**Selecting from crystals that contain fluorine by maximum zone-centre phonon frequency without LO shift**

The task is to find, among 11 crystals that contain fluorine, a crystal whose maximum zone-centre phonon frequency without LO shift is 456.77 cm⁻¹, to within 8.00 cm⁻¹. Each candidate is calculated in turn with SevenNet-0 in SevenNet. We begin with what is already known. Earlier calculations provide the mean nearest-neighbour distance for every candidate, and these values are collected here.

```json
[
  {"candidate": "Mg3PbF8", "structure": "Pm-3m", "mean nearest-neighbour distance (Å)": 2.252},
  {"candidate": "MgCoF4", "structure": "Cmmm", "mean nearest-neighbour distance (Å)": 2.028},
  {"candidate": "KTlSnF6", "structure": "P3m1", "mean nearest-neighbour distance (Å)": 2.205},
  {"candidate": "SrPb2F6", "structure": "I4/mmm", "mean nearest-neighbour distance (Å)": 2.361},
  {"candidate": "Cu2AgF4", "structure": "Cmmm", "mean nearest-neighbour distance (Å)": 2.043},
  {"candidate": "Ti2INF2", "structure": "Pmmm", "mean nearest-neighbour distance (Å)": 2.160},
  {"candidate": "MgZnF4", "structure": "Cmmm", "mean nearest-neighbour distance (Å)": 2.028},
  {"candidate": "ZnCdF4", "structure": "I4_1/amd", "mean nearest-neighbour distance (Å)": 2.249},
  {"candidate": "MgIn2N2F2", "structure": "F-43m", "mean nearest-neighbour distance (Å)": 2.091},
  {"candidate": "CsTlPb2F6", "structure": "R3", "mean nearest-neighbour distance (Å)": 2.510},
  {"candidate": "ScTaN2F2", "structure": "P-4m2", "mean nearest-neighbour distance (Å)": 2.014}
]
```

Among crystals that contain fluorine, earlier results show a general pattern: where the mean nearest-neighbour distance is larger, the maximum zone-centre phonon frequency without LO shift is mostly lower. This helps guide the search.

The first candidate is MgZnF4, with a maximum zone-centre phonon frequency without LO shift of 483.80 cm⁻¹.

Too high. MgIn2N2F2, with a larger mean nearest-neighbour distance of 2.091 Å, comes next. It yields 586.95 cm⁻¹.

Contrary to the rule of thumb, MgIn2N2F2 takes us further from the target. This shows that the mean nearest-neighbour distance is not the only thing that matters, and we go on. We are above the target, which points to a larger mean nearest-neighbour distance. The next candidate is SrPb2F6, with a mean nearest-neighbour distance of 2.361 Å, and it gives 387.68 cm⁻¹.

Joining the last two results with a straight line points to a mean nearest-neighbour distance near 2.267 Å. The closest remaining candidate is Mg3PbF8, at 2.252 Å, which yields 460.62 cm⁻¹.

That is close enough to 456.77 cm⁻¹, and the search ends with this crystal.